**Finding the pressure that gives SiGeO4 (Cmmm) the required minimum direct gap**

Target: a minimum direct gap of 5.12 eV for SiGeO4 (Cmmm), within 0.02 eV. Setting varied: pressure. Method: mBJ in VASP. Before these calculations, all structures had been relaxed with PBEsol. Keep in mind that the calculations are available at 0, 1.5, 3 and 6 GPa and at no other settings.

Starting at 3 GPa, we obtain 4.98 eV. Too low. One run is not enough to know which way to go, so the next run is at 0 GPa. It gives 4.82 eV. The last two runs suggest, by a straight line, a setting of about 5.6 GPa. At 6 GPa, the closest available, the result is 5.13 eV. That meets the target within the tolerance, which ends the search after three runs.

The table below lists all runs described above, in the order in which they were made.

```
pressure (GPa)  minimum direct gap (eV)
3                                  4.98
0                                  4.82
6                                  5.13
```